Which of 11 crystals of the Cu3Au type has a minimum optical phonon frequency of 111.57 cm⁻¹, within 3.00 cm⁻¹? To find out, I calculated the minimum optical phonon frequency with SevenNet-l3i5 in SevenNet for one candidate after another. For reference, this table shows the mean nearest-neighbour distance of each candidate from earlier calculations.

```
candidate  mean nearest-neighbour distance (Å)
Pd3Ir                                     2.78
Ni3Pd                                     2.58
MnCu3                                     2.61
ScGa3                                     2.92
GaFe3                                     2.58
MnAg3                                     2.90
Pd3Ru                                     2.77
Fe3Sb                                     2.68
HfCo3                                     2.64
Fe3Si                                     2.51
Fe3Ge                                     2.59
```

In my earlier results for crystals of the Cu3Au type, those with a larger mean nearest-neighbour distance mostly have a lower minimum optical phonon frequency. I used this to guide the choice, but only within crystals of the Cu3Au type. For the first candidate, GaFe3, I obtained 161.40 cm⁻¹. The result was above the target, so the next run was Pd3Ru, with its larger mean nearest-neighbour distance of 2.77 Å. It gave 110.35 cm⁻¹. That matches the target of 111.57 cm⁻¹ within the tolerance, which makes this crystal the one sought. The search took two runs.